Screening crystals of space group Pm-3m that contain tellurium for a target shear modulus

Among 14 crystals of space group Pm-3m that contain tellurium, the search is for one with a shear modulus of 21.0 GPa within 0.9 GPa, using PBEsol calculations in VASP, one candidate at a time.

From earlier calculations, the mean nearest-neighbour distances of the candidates are as follows.

```
candidate  mean nearest-neighbour distance (Å)
La4P3Te                                   3.04
SnPb3Te4                                  3.20
Sr4Te3O                                   3.20
Sr3SnTe4                                  3.28
Mg4Te3S                                   2.88
K8TeSe3                                   3.33
Sr4TeSe3                                  3.16
Sr4Te3S                                   3.24
GeSn3Te4                                  3.10
Sr4Te3Se                                  3.26
Sn4Te3Se                                  3.10
Ag3SbTe4                                  2.94
Sr4TeO3                                   2.85
Ca4Te3S                                   3.08
```

For crystals of space group Pm-3m that contain tellurium, earlier results point to a link: a larger mean nearest-neighbour distance usually comes with a lower shear modulus. The search uses this as a guide. For K8TeSe3, the first candidate, the shear modulus comes out as 8.2 GPa. Since the result is below the target, the next candidate has a smaller mean nearest-neighbour distance. The choice is GeSn3Te4 (3.10 Å), which gives 34.3 GPa. With the result too high, Sr3SnTe4 is chosen for its larger mean nearest-neighbour distance of 3.28 Å. It yields 20.9 GPa. Here the search stops, since this crystal meets the target within the tolerance.